GaCuSe2 (I-42d): biaxial strain in the (100) plane needed for a given volume per atom

The biaxial strain in the (100) plane is sought at which the volume per atom of GaCuSe2 (I-42d) comes to 21.380 Å³, to within 0.010 Å³. Runs use PBEsol with the unnamed plane-wave code. Calculations are available only at -0.5, 0, +0.5 and +1 %.

A first calculation at 0 % yields 21.470 Å³. The value so far is too high. Since stretching a crystal usually gives it more volume, the next run uses -0.5 %, which gives 21.384 Å³. The result meets the target of 21.380 Å³ within the tolerance. The search is complete.